I look for the biaxial strain in the (100) plane at which the density of Al3BAs4 (Amm2) comes to 4.056 g/cm³, within 0.010 g/cm³, using PET-OMat-S+D3(BJ) in UPET 0.3.1. My calculations cover -1.5, 0, +1.5 and +3 % and nothing else.

The run at 0 % comes first and gives 3.977 g/cm³. Because stretching a crystal usually lowers its density and the current value is too low, the next setting to try is −1.5 %. It gives 4.058 g/cm³. With this, the search is done. The result is within the tolerance, and it took two runs. By interpolation between the runs, the value would be exactly 4.056 g/cm³ at about −1.46 %.